Strain along [001] under uniaxial stress and the transverse strain of TiN (rock salt)

This section asks one question. What strain along [001] under uniaxial stress gives TiN (rock salt) a transverse strain of 0.25 %, within 0.05 %? Runs with PBE in ABINIT 10.8.3 settle it. The available settings are -3, -1.5, +1.5 and +3 %. No others can be used.

The search begins at +3 %, with a result of −0.50 %. The current result is too low. Because a crystal that is stretched in one direction usually shrinks across it, the search turned to −1.5 %, which gave 0.28 %. This is within the tolerance, and the search ends.